Finding the share of Mg replaced by Pb that gives Mg2InSn (Cmmm) the wanted lattice parameter b

The task is to determine the share of Mg replaced by Pb that brings the lattice parameter b of Mg2InSn (Cmmm) to 8.919 Å ± 0.020 Å, by calculations with PET-OMat-S in UPET. No setting other than 0, 6.25, 12.5 and 25 % is available for a run.

The first run, at 0 %, gives 8.691 Å. A value too low at the extreme setting leaves settings on one side only. Of these, 12.5 % comes next. Its result is 8.913 Å. The target is reached at 12.5 %, which gives 8.913 Å.